I go through 11 films that contain vanadium one by one, calculating the density of states near the Fermi level with PBE in VASP 6.6.1, until one is within 0.020 states/eV per atom of 0.859 states/eV per atom.

I collect the mean nearest-neighbour distance of each candidate from earlier calculations in the table below.

```
candidate       crystal structure                   film  mean nearest-neighbour distance (Å)
VAs(001)                     Pnma                  6.3 Å                                 2.46
NbVC2(110)                 P4/mmm                  4.4 Å                                 2.06
HfVO4(010)                   Cmmm                  6.7 Å                                 1.92
TiVO4(100)                P-42_1m                  4.6 Å                                 1.81
VP(10-10)               NiAs type                 13.6 Å                                 2.36
TiVC2(10-10)                 R-3m                  4.3 Å                                 1.96
VMnNi4Si2(110)                  –  8 Å, V at the surface                                 2.42
VB2(11-20)                 P6/mmm                  6.0 Å                                 1.90
Ta2VCN2(010)                 Amm2                 13.6 Å                                 1.99
HfTiVN3(010)                 Imm2                  6.5 Å                                 2.07
HfVGe(001)                 I4/mmm                 14.4 Å                                 2.65
```

Earlier results for films that contain vanadium show that those with a larger mean nearest-neighbour distance mostly have a higher density of states near the Fermi level. I use this to choose the next candidate.

Run 1 is HfVO4(010), giving 0.299 states/eV per atom.

That is below the target. I move to a larger mean nearest-neighbour distance and take VAs(001) (2.46 Å), which gives 0.850 states/eV per atom.

That is the one. I stop here.